Determination of the biaxial strain in the (001) plane that yields a target band gap in AlGa2As3 (Imm2)

The question addressed here is at which biaxial strain in the (001) plane the band gap of AlGa2As3 (Imm2) reaches 0.641 eV, within 0.030 eV. It is answered by PBEsol calculations in GPAW 26.7.0. The available runs are restricted to 0, +1.5, +3 and +4.5 %, and no intermediate settings can be computed.

Starting at +4.5 %, the calculation returns 0.247 eV.

The search began at an extreme of the available settings. The value obtained there was too low, which leaves only settings on one side. Of these, +1.5 % is taken next and gives 0.652 eV. The result is within the tolerance, so the search is complete after two runs.